## Maximum zone-centre phonon frequency without LO shift of TaNbP2 (P-6m2) as a function of pressure

At which pressure does TaNbP2 (P-6m2) attain a maximum zone-centre phonon frequency without LO shift of 402 cm⁻¹, to within 2 cm⁻¹? This was determined from r2SCAN+rVV10 calculations performed with the unnamed code. Calculations are available only at the following settings: 0, 4, 8 and 16 GPa.

An initial calculation at 4 GPa yields 414 cm⁻¹.
This lies above the target. A second run at 16 GPa, needed to determine the direction of change, yields 444 cm⁻¹.
From a linear estimate based on the last two runs, the target should be reached near -0.8 GPa. The run at 0 GPa, the nearest available setting, gives 403 cm⁻¹.
With the target of 402 cm⁻¹ reproduced within the tolerance, the search is complete.